The band gap of Ga5As4P (R3m) should come to 0.51 eV, within 0.01 eV. The question is which biaxial strain in the (0001) plane achieves this, and PBE+D3(BJ) calculations in CP2K 2026.2 settle it. The geometries used here were relaxed in advance with PBEsol. Runs were possible at a fixed set of values, namely 0, +0.5, +1 and +1.5 %.

A first run at +0.5 % returns 0.59 eV. Too high, then. One point alone does not reveal the direction, so the next run is at +1.5 %. It returns 0.43 eV. By a linear estimate, the target lies near +1.00 %. The next run uses the closest setting, +1 %. It returns 0.51 eV. This meets the target closely enough, and the search ends.

The table that follows sums up the runs, from first to last.

| strain (%) | band gap (eV) |
|---|---|
| 0.5 | 0.59 |
| 1.5 | 0.43 |
| 1 | 0.51 |